Among 15 crystals that contain strontium, one with a longitudinal speed of sound of 4.87 km/s, within 0.10 km/s, is sought. Candidates are calculated one at a time with PBEsol in Quantum ESPRESSO.

The table below lists the volume per atom of every candidate, taken from earlier calculations.

| candidate | volume per atom (Å³) |
|---|---|
| SrO (rock salt) | 16.8 |
| BaSrSi (half-Heusler) | 38.4 |
| K2SrSb2O7 (I4/mmm) | 14.3 |
| SrMoO3 (cubic perovskite) | 12.3 |
| Sr2Hg (I4/mmm) | 36.9 |
| SrHCl (P6_3/mmc) | 19.1 |
| SrIr2 (cubic Laves) | 18.6 |
| Sr6GeO8 (Fm-3m) | 16.5 |
| SrPbSe2 (P4/mmm) | 29.1 |
| SrFe2As2 (I4/mmm) | 17.3 |
| SrCaBrN (P2/m) | 22.0 |
| SrMgTe2 (R-3m) | 30.6 |
| SrMg3O4 (Pm-3m) | 11.9 |
| Sr2BrN (R-3m) | 23.7 |
| NaSrSb (half-Heusler) | 36.0 |

For crystals that contain strontium, earlier results show that a larger volume per atom mostly goes with a lower longitudinal speed of sound, and this guides the choice. For SrPbSe2, the first candidate, the longitudinal speed of sound comes out as 3.62 km/s. The result is too low, which points to a smaller volume per atom. The next candidate is therefore SrCaBrN, with a volume per atom of 22.0 Å³, and it gives 4.86 km/s. The result meets the target of 4.87 km/s within the tolerance, so this is the crystal sought.